## Exercise: tuning the volume per atom of Mg2Cd3HgTe6 (Cm) through the biaxial strain in the (100) plane

The volume per atom of Mg2Cd3HgTe6 (Cm) depends on the biaxial strain in the (100) plane. We look for the biaxial strain in the (100) plane at which it equals 36.770 Å³, within 0.030 Å³. All runs use MACE-MPA-0 in MACE 0.3.16. The allowed settings are 0, +1, +2 and +3 %, and no others.

Step 1: run at +1 %. The value is 36.427 Å³. The value so far is too low. We know that stretching a crystal usually gives it more volume. This tells us which side to search. The next setting is +3 %, and it gives 36.782 Å³. That is close enough to 36.770 Å³. No further run is needed.